# Matching a wanted minimum direct gap among crystals that contain oxygen

The task: find, among 14 crystals that contain oxygen, a crystal whose minimum direct gap comes within 0.10 eV of 4.40 eV. SIESTA 5.4.2 computes one candidate after the other with PBE. The following table collects the formation energy of each candidate, as known from earlier calculations.

| candidate | formation energy (eV/atom) |
|---|---|
| Ba2SrZr3O9 (P-3m1) | −3.4729 |
| Li2TaNbO6 (P4/m) | −2.6861 |
| La2YAlO6 (P4/mmm) | −3.1644 |
| ZnSnO3 (R-3) | −1.4898 |
| KLiMoO4 (Cm) | −2.1216 |
| Y3AlO6 (R3) | −3.3718 |
| MgZnGe2O4 (P3m1) | −1.3661 |
| SiGeSn2O8 (Pmmm) | −1.6086 |
| InCu7O4 (C2/m) | −0.3895 |
| ZrSnO4 (Pmn2_1) | −2.4454 |
| ZrHf3O8 (Amm2) | −3.5880 |
| Ba2ScNbO6 (Fm-3m) | −3.2309 |
| K2SiO3 (Cmc2_1) | −2.3373 |
| Y3ReO8 (Cmcm) | −2.9008 |

Among crystals that contain oxygen, a higher formation energy mostly goes with a smaller minimum direct gap, according to earlier results. The search uses this to pick its next candidate.

1. The search starts with Li2TaNbO6. Its minimum direct gap is 2.27 eV.
2. To raise the value, we try ZrHf3O8, with a formation energy of −3.5880 eV/atom, which is lower. It returns 4.39 eV.

This is the crystal the search is after, found after two runs.